KLaTiO4 (P4/nmm): setting band gap by biaxial strain in the (001) plane

Target for KLaTiO4 (P4/nmm): band gap of 2.370 eV, tolerance 0.007 eV. The setting varied is biaxial strain in the (001) plane. Calculations use PBEsol in VASP 6.6.1. The grid of settings is fixed at -2, -1, 0, +1 and +2 %, so every run has to use one of these.

The first calculation, at 0 %, returns 2.404 eV. Result too high, direction unknown. At -1 %: 2.436 eV.

A straight line through the last two runs reaches the target near +1.1 %. Nearest available setting +1 % gives 2.368 eV. That meets the target of 2.370 eV within tolerance. Search closed after three runs.